# Search among crystals that contain phosphorus for a crystal with a prescribed band gap

Calculations with VASP at the mBEEF level were carried out candidate by candidate to find which of 10 crystals that contain phosphorus has a band gap of 5.23 eV within 0.07 eV.

The previously known mean atomic masses of the candidates are collected in the following table.

```json
[
  {"candidate": "ZnSiP2", "structure": "I-42d", "mean atomic mass (u)": 38.85},
  {"candidate": "Al2In4PN5", "structure": "P3m1", "mean atomic mass (u)": 51.19},
  {"candidate": "Al2AsP", "structure": "P-4m2", "mean atomic mass (u)": 39.96},
  {"candidate": "MgSiAsP", "structure": "I2_12_12_1", "mean atomic mass (u)": 39.57},
  {"candidate": "Ga4Sb3P", "structure": "P-43m", "mean atomic mass (u)": 84.39},
  {"candidate": "InPF6", "structure": "R-3", "mean atomic mass (u)": 32.47},
  {"candidate": "TaP", "structure": "WC type", "mean atomic mass (u)": 105.96},
  {"candidate": "ScPdP", "structure": "half-Heusler", "mean atomic mass (u)": 60.78},
  {"candidate": "W6P5N", "structure": "P-62m", "mean atomic mass (u)": 105.99},
  {"candidate": "W3P2N", "structure": "P-62c", "mean atomic mass (u)": 104.58}
]
```

Since earlier results for crystals that contain phosphorus show that a higher mean atomic mass mostly goes with a smaller band gap, the candidates are chosen with this in mind. The first candidate is ScPdP, with a calculated band gap of 0.76 eV. With the result below the target, we turned to InPF6, whose mean atomic mass of 32.47 u is lower, and found 5.28 eV. With this result, the search has found the crystal it was looking for, after two runs.